### A target minimum direct gap among crystals that contain germanium

Goal: find, among 11 crystals that contain germanium, a crystal whose minimum direct gap is 2.362 eV within 0.100 eV. Calculations use PBEsol in Quantum ESPRESSO 7.5, one candidate at a time. For the structures, a prior PBE relaxation was used. The mean atomic mass of each candidate is already known and is listed below.

```
candidate         mean atomic mass (u)
SiGe3O8 (C2/m)                      31
GePbCO6 (P2)                        43
CsGeBr3 (R3m)                       89
GePb3S4 (P4/mmm)                   103
SiGe (P3m1)                         50
MgGeO3 (C2/m)                       29
Si3Ge3N8 (Pm)                       30
ZrHfGe2O8 (P2)                      45
Si2GeN4 (P2_1/m)                    26
ZrGeO4 (P2_1/c)                     38
SiGeO4 (Cc)                         27
```

Previous data on crystals that contain germanium link a higher mean atomic mass to a smaller minimum direct gap in most cases, and that steers which candidate comes next.

A first calculation on CsGeBr3 returns 1.415 eV. Below target, so the next pick is SiGe, whose mean atomic mass, 50 u, is lower. Result: 0.366 eV. SiGe moves the value away from the target, contrary to the rule of thumb. The mean atomic mass alone does not decide the outcome, so the search continues. With the value too low, Si2GeN4 comes next for its lower mean atomic mass of 26 u, and it gives 3.573 eV. The two most recent results, joined by a straight line, point to a mean atomic mass of roughly 35 u. ZrGeO4, with 38 u, is the nearest remaining candidate, and its calculation gave 2.333 eV. Found it. This crystal meets the tolerance after four runs.